**Finding the biaxial strain in the (0001) plane that gives GaAlAs2 (P3m1) a chosen volume per atom**

For GaAlAs2 (P3m1), we want the biaxial strain in the (0001) plane that gives a volume per atom of 22.559 Å³ within 0.060 Å³. Calculations with SevenNet-0+D3(BJ) in SevenNet 0.13.0 settle this. Keep in mind that runs can be done only at -2, -1, 0, +1 and +2 %.

The search begins with a run at 0 %, which gives 22.882 Å³. Our value is too high. It is known that stretching a crystal usually gives it more volume. Following that, we try −2 % and obtain 22.282 Å³.

A linear estimate from the last two runs puts the target near −1.1 %. We run at −1 %, the closest setting available, and get 22.583 Å³. That is close enough to the target of 22.559 Å³, and the search stops.